Using the unnamed code with PBEsol, the longitudinal speed of sound is calculated for one of 12 crystals of three elements after another, until one comes within 0.200 km/s of 8.726 km/s.

Each candidate's mean atomic mass is already available, as listed here.

```json
[
  {"candidate": "YAgSn (P-62m)", "mean atomic mass (u)": 105.16},
  {"candidate": "MgGeO3 (R-3)", "mean atomic mass (u)": 28.99},
  {"candidate": "FeTeSe (Pmn2_1)", "mean atomic mass (u)": 87.47},
  {"candidate": "CdBi2O6 (Pmn2_1)", "mean atomic mass (u)": 69.60},
  {"candidate": "PdPt3Si4 (Pm)", "mean atomic mass (u)": 100.50},
  {"candidate": "ScVSi4 (F222)", "mean atomic mass (u)": 34.71},
  {"candidate": "Sc5InN6 (P-3m1)", "mean atomic mass (u)": 35.30},
  {"candidate": "SrCaSb (I4/mmm)", "mean atomic mass (u)": 83.15},
  {"candidate": "Ta6CN2 (P312)", "mean atomic mass (u)": 125.08},
  {"candidate": "MgPb2Br6 (P-31m)", "mean atomic mass (u)": 102.01},
  {"candidate": "GaIn5N6 (P31m)", "mean atomic mass (u)": 60.66},
  {"candidate": "MgWSe4 (P2/c)", "mean atomic mass (u)": 87.34}
]
```

As a guide, earlier results show that crystals of three elements with a higher mean atomic mass mostly have a lower longitudinal speed of sound.

The search starts with FeTeSe, which gives 5.477 km/s.

To bring the value up, a crystal with a lower mean atomic mass is needed. Sc5InN6, with a mean atomic mass of 35.30 u, gives 8.803 km/s.

So this is the crystal in question, and the search stops after two runs.